### Which of the crystals that contain rubidium has the wanted minimum optical phonon frequency

Which of these 13 crystals that contain rubidium comes to a minimum optical phonon frequency of 26.9 cm⁻¹, within 1.0 cm⁻¹? Each is calculated in turn with PBEsol using the unnamed code.

Known from earlier work, the bulk modulus of each candidate is shown below.

| candidate | structure | bulk modulus (GPa) |
|---|---|---|
| Rb4PdPt | R-3m | 13 |
| Rb2AgPdF6 | I4/mmm | 53 |
| Rb2CuAuO2 | C2/m | 21 |
| Rb4VGaF12 | P-3m1 | 14 |
| Rb2SnCl6 | Fm-3m | 13 |
| Cs5RbF6 | P-3m1 | 26 |
| RbTlTe2 | P6_3/mmc | 25 |
| RbKAs2F12 | P-1 | 12 |
| RbMgF3 | cubic perovskite | 72 |
| RbPbI3 | Cmcm | 16 |
| RbY2CuS4 | Cmcm | 59 |
| ThRbCuS3 | Cmcm | 34 |
| RbPF6 | R-3 | 13 |

The choice of candidate follows a pattern seen earlier for crystals that contain rubidium. Where the bulk modulus is higher, the minimum optical phonon frequency is mostly higher as well. The calculation for ThRbCuS3, the first candidate, gives 41.8 cm⁻¹. The last value is too high. A lower bulk modulus points to RbTlTe2, at 25 GPa, which gives 21.3 cm⁻¹. The last two results, joined by a straight line, reach the target at a bulk modulus of about 27 GPa. Next comes Cs5RbF6, the closest left at 26 GPa, which gives 26.0 cm⁻¹. The search stops here, since this crystal meets the requirement. It took three runs.